Using TPSS in Quantum ESPRESSO 7.5, I compute the minimum direct gap of one candidate after another among 16 crystals that contain bromine until one is at 3.5 eV to within 0.1 eV. All geometries come from an earlier relaxation with r2SCAN. Known beforehand for all candidates: the mean atomic mass, as follows.

```
candidate           structure  mean atomic mass (u)
CsCaBr3      cubic perovskite                 82.54
Sr4IBr7                    Cm                 86.39
Ca4IBr7                    Cm                 70.55
LiBr                rock salt                 43.42
Rb12IBr10Cl              C2/m                 82.79
NaCaBr3      cubic perovskite                 60.56
Cs3CdBr5               I4/mcm                101.18
LaBr3                  P6_3/m                 94.66
Li6BrClO2              P4/mmm                 18.90
NaAgBr2                  P3m1                 72.67
Cs2ZrI3Br3                R3m                108.61
Cs3ZnBr5               I4/mcm                 95.96
Cs3MgBr5               I4/mcm                 91.39
NaBBr4                   Cmcm                 58.90
KAgBr2                  P-3m1                 76.69
Na2IBr                 P4/mmm                 63.20
```

Earlier results for crystals that contain bromine show that those with a higher mean atomic mass mostly have a smaller minimum direct gap. I use this to choose the next candidate.

Candidate 1 is CsCaBr3. Result: 5.1 eV. To bring the value down I chose Cs2ZrI3Br3, whose mean atomic mass of 108.61 u is higher. Its result is 2.2 eV. A straight line through the last two results puts the target at a mean atomic mass of about 96.92 u. Among those left, Cs3ZnBr5 comes nearest (95.96 u), and it gives 4.1 eV. By a straight line through the last two points, the target lies at a mean atomic mass of about 99.95 u. Of the candidates left, Cs3CdBr5 is closest with 101.18 u. It gives 3.4 eV. Good enough: this crystal meets the target, and it took four runs.